This search finds the biaxial strain in the (001) plane for which the volume per atom of Si2GeO6 (C222) equals 14.6 Å³ within 0.1 Å³. Calculations: rigid-ion Morse, LAMMPS 22 Jul 2025. We can only run the calculations at -2, -1, 0, +1 and +2 %.

The first run, at 0 %, gives 14.9 Å³. Because stretching a crystal usually gives it more volume, a result that is too high calls for a move toward -2 %. That run gives 14.6 Å³. That is close enough to 14.6 Å³. The search stops after two runs.